Using PBEsol in VASP, we looked for the share of Te replaced by Se at which the mean nearest-neighbour distance of SrTe (rock salt) comes to 3.2572 Å, allowing a deviation of 0.0100 Å. The available runs are restricted to 0, 25, 50, 75 and 100 %, and intermediate settings were not computed.

At 50 %, the starting point, the result is 3.2124 Å. The value is below the target, but a single run gives no direction, so we tried 75 % next and obtained 3.1597 Å. The last two runs, joined by a straight line, suggest roughly 29 %, and the nearest setting we could use, 25 %, yields 3.2620 Å. This lies within the tolerance around the target of 3.2572 Å, so the search ends after three runs.